This report tracks a search: we vary the biaxial strain in the (0001) plane for AlAs (wurtzite) until its volume per atom reaches 23.516 Å³ within 0.100 Å³, calculating with PBE+D2 in Quantum ESPRESSO 7.5. At present the workflow accepts just the settings -3, -1.5, 0, +1.5 and +3 %.

We start at 0 % and get 22.507 Å³. The last run leaves the value too low. It is known that stretching a crystal usually gives it more volume. Accordingly, the next run takes +3 %, giving 23.540 Å³. The value is close enough to 23.516 Å³, so no further runs follow.